At which pressure does RbZr2InO6 (I-42m) have a density of 5.89 g/cm³, within 0.01 g/cm³? To find out, we run revPBE calculations in SIESTA at several settings. Calculations are available only at 0, 2, 4 and 6 GPa, so the answer has to be chosen from among these settings.

Starting at 0 GPa, the result is 5.66 g/cm³. We know that pressure raises the density. With the value so far too low, this tells us to continue with 4 GPa, and that run yields 5.82 g/cm³. Taking the last two runs as points on a straight line puts the target at roughly 5.7 GPa. Running at 6 GPa, as near to that as the settings allow, gives 5.89 g/cm³. The result agrees with 5.89 g/cm³ to within the tolerance, and no further runs are needed.